## Finding the biaxial strain in the (100) plane at which SrZrAl6O12 (C2) reaches a target effective electron mass

We want the biaxial strain in the (100) plane at which SrZrAl6O12 (C2) has an effective electron mass of 2.210 mₑ, give or take 0.050 mₑ. To find it we run PBE calculations with SIESTA 5.4.2. Keep in mind, though, that runs are possible at -3, -2, -1 and 0 % and nowhere in between.

First we try 0 %. That gives 1.931 mₑ.
An extreme setting was tried first, and its value is too low. The search therefore moves to the remaining side, starting with −2 %, which yields 2.507 mₑ.
Drawing a straight line through the last two points puts the target near −1.0 %, so we go to −1 %, the closest available setting, and get 2.181 mₑ.
So we have hit the target of 2.210 mₑ within the tolerance, and it took three runs in total.